Here we search among 11 crystals of three elements for one with an effective electron mass of 0.47 mₑ, within 0.05 mₑ. Each candidate is calculated in turn with PBEsol in VASP 6.6.1.

From earlier calculations, the minimum direct gap of each candidate is already known, and the table below lists these values.

| candidate | minimum direct gap (eV) |
|---|---|
| Sn2CO6 (C2) | 1.645 |
| Mg5ZnO6 (P31m) | 2.914 |
| Al2BP3 (I-4m2) | 0.894 |
| KZnF3 (cubic perovskite) | 5.445 |
| ZrHf3O8 (P2/m) | 3.733 |
| GaIn4P5 (R3m) | 0.467 |
| Li3InF6 (Fm-3m) | 4.946 |
| LaLuO3 (P-6m2) | 2.020 |
| CsClO3 (R3m) | 5.231 |
| Al3BiO6 (R3) | 2.750 |
| CsNbO3 (Amm2) | 4.173 |

Among crystals of three elements, a larger minimum direct gap has mostly gone together with a larger effective electron mass in earlier results. This helps us decide which candidate to try.

1. Our first choice is Al3BiO6. Its effective electron mass is 0.60 mₑ.
2. The value is too high. LaLuO3 has a smaller minimum direct gap, namely 2.020 eV, so it comes next, giving 0.50 mₑ.

With this result inside the tolerance, the search has found its crystal after two runs.